# Exercise: matching a surface energy within a set of films that contain strontium

Suppose a surface energy of 0.571 J/m² is required, within 0.020 J/m². Which of 9 films that contain strontium provides it? We calculate candidates one at a time, using GPAW 26.7.0 with PBE.

Earlier calculations give the following values of mean nearest-neighbour distance for the candidates.

```
candidate        crystal structure    film  mean nearest-neighbour distance (Å)
SrI2(100)                     Pnma   6.3 Å                               3.3260
SrSi2(001)                  P4_332   8.2 Å                               2.6143
SrZn2As2(11-20)              P-3m1   8.5 Å                               2.6247
Sr2Ge(110)                    Pnma   4.4 Å                               3.1202
SrTe(110)                rock salt  11.9 Å                               3.2891
Sr2LaTaAs4(100)               C2/m  21.4 Å                               2.8154
SrCa2MgPb2(100)             Pmn2_1   7.6 Å                               3.0918
SrS(110)                 rock salt   4.2 Å                               2.8130
Sr2HfO4(010)                  Pbam   5.2 Å                               2.1657
```

Here we rely on earlier results for films that contain strontium, in which a larger mean nearest-neighbour distance mostly goes together with a lower surface energy. To start, we take SrSi2(001), which gives 0.826 J/m². Too high, then. Next is Sr2LaTaAs4(100), whose mean nearest-neighbour distance of 2.8154 Å is larger, and it yields 1.071 J/m². Against the rule of thumb, the result for Sr2LaTaAs4(100) moved away from the target, so mean nearest-neighbour distance is not all that counts. The search continues. To bring the result down, the search picks a crystal with a larger mean nearest-neighbour distance: SrTe(110) (3.2891 Å). It gives 0.578 J/m². So SrTe(110) is the answer, with 0.578 J/m², found after three runs.